# Search over the pressure for a target density in TaAlGe2O6 (Fm-3m)

We determine the pressure at which the density of TaAlGe2O6 (Fm-3m) reaches 6.72 g/cm³ within 0.01 g/cm³, using PET-OMat-S calculations in UPET 0.3.1. Calculations are available only at the following settings: 0, 2, 4, 6 and 8 GPa.

Starting at 0 GPa, the calculation returns 6.46 g/cm³. The current value is too low. Since pressure raises the density, the next run uses 4 GPa and gives 6.60 g/cm³. From a straight line through the last two runs, the target lies at about 7.4 GPa. The run at 8 GPa, the closest available setting, gives 6.72 g/cm³. This agrees with the target within the tolerance. The search ends after three runs.

The complete run sequence, in order of execution, is given below.

```
pressure (GPa)  density (g/cm³)
0                          6.46
4                          6.60
8                          6.72
```